Picking a crystal by its density from crystals of space group Pnnm

One of 13 crystals of space group Pnnm is wanted whose density is 7.41 g/cm³ within 0.30 g/cm³. The density comes from PBE runs in VASP 6.6.1, one crystal per run.

The mean atomic mass of each candidate is already known:

```
candidate  mean atomic mass (u)
KAs2                       63.0
Be2Br                      32.6
AuS2                       87.0
LiSi2                      21.0
PtF2                       77.7
AlN2                       18.3
PtSb2                     146.2
B2P                        17.5
MgSe2                      60.7
Si2C                       22.7
W2Sb                      163.1
RuP2                       54.3
ZnSe2                      74.4
```

Guide for the choice: in earlier results for crystals of space group Pnnm, the density was mostly higher where the mean atomic mass was higher. Starting with Si2C, the density comes out at 3.22 g/cm³. Too low, so next comes a crystal with a higher mean atomic mass: ZnSe2, at 74.4 u. It gives 5.56 g/cm³. The result is below the target. We move to a higher mean atomic mass and take PtF2 (77.7 u), which gives 8.80 g/cm³. After three runs, the search ends without a match. The results so far and the search rule place the wanted mean atomic mass between 74.4 u and 77.7 u, but none of the untried candidates falls in that range. The closest result was that of PtF2, at 8.80 g/cm³.